Among 13 crystals that contain sulfur, we look for one whose density equals 3.72 g/cm³ to within 0.10 g/cm³. The density is calculated with PBEsol in Quantum ESPRESSO, one candidate after another.

To steer the search we use the mean atomic mass, which is already known for every candidate, as shown in the table below.

<table>
<tr><th>candidate</th><th>structure</th><th>mean atomic mass (u)</th></tr>
<tr><td>Fe2PS5</td><td>Imma</td><td>38</td></tr>
<tr><td>Na6SO5</td><td>P3</td><td>21</td></tr>
<tr><td>Zn4TeSeS2</td><td>Pmm2</td><td>67</td></tr>
<tr><td>Sc2SeS</td><td>P4/mmm</td><td>50</td></tr>
<tr><td>LaCuPS</td><td>P4/nmm</td><td>66</td></tr>
<tr><td>ZnAl2S4</td><td>spinel</td><td>35</td></tr>
<tr><td>SrC2S2N2</td><td>C2/c</td><td>29</td></tr>
<tr><td>YCuSO</td><td>R3m</td><td>50</td></tr>
<tr><td>Cs2H2SeSO8</td><td>Pc</td><td>36</td></tr>
<tr><td>NiS</td><td>rock salt</td><td>45</td></tr>
<tr><td>MgHgS2</td><td>P4/mmm</td><td>72</td></tr>
<tr><td>Cs2HgS</td><td>Heusler</td><td>125</td></tr>
<tr><td>RbLi2CuS2</td><td>P-6m2</td><td>38</td></tr>
</table>

Among crystals that contain sulfur, a higher mean atomic mass has mostly gone together with a higher density in earlier results. We use this trend to decide which candidate to try next.

We start with Na6SO5, whose density comes out as 2.47 g/cm³.

As the last result is too low, we pick NiS, whose mean atomic mass of 45 u is higher, and find 5.98 g/cm³.

The straight line through the two most recent results reaches the target at a mean atomic mass of about 30 u. Choosing the nearest remaining crystal, SrC2S2N2 with 29 u, we find 2.61 g/cm³.

By a linear estimate from the last two results, the target should lie at a mean atomic mass of about 34 u. The candidate left that comes nearest is ZnAl2S4, with 35 u, and its result is 3.32 g/cm³.

Since the value is too low, the search turns to a higher mean atomic mass, choosing Fe2PS5 (38 u). It gives 3.71 g/cm³.

Since this is within the tolerance of the target, this crystal is the one we were looking for.